The lattice thermal conductivity at 300 K is to be 7.1 W/(m K), within 0.4 W/(m K), for one of 10 crystals that contain sulfur. Candidates are calculated singly with PET-OMat-S+D3(BJ), using UPET. We begin with the transverse speed of sound of each candidate, known from earlier calculations.

```
candidate,transverse speed of sound (km/s)
Zn3TeS2 (P3m1),2.374
Zn3HgSeS3 (R3m),2.161
BaS (rock salt),2.412
LiGeBS4 (I-4),2.869
Zn2TeS (P3m1),2.103
CuInS2 (P-4m2),2.237
Zn2BeS3 (R3m),3.245
Zn2HgS3 (R3m),2.175
CdS (wurtzite),1.825
HgS (zinc blende),1.505
```

Among crystals that contain sulfur, a higher transverse speed of sound has mostly gone with a higher lattice thermal conductivity at 300 K in earlier results, and we use this to choose.

1. First, HgS: 1.4 W/(m K).
2. The value is too low. Moving to a higher transverse speed of sound, Zn2TeS (2.103 km/s) gives 7.2 W/(m K).

We have found the crystal matching 7.1 W/(m K), after two runs.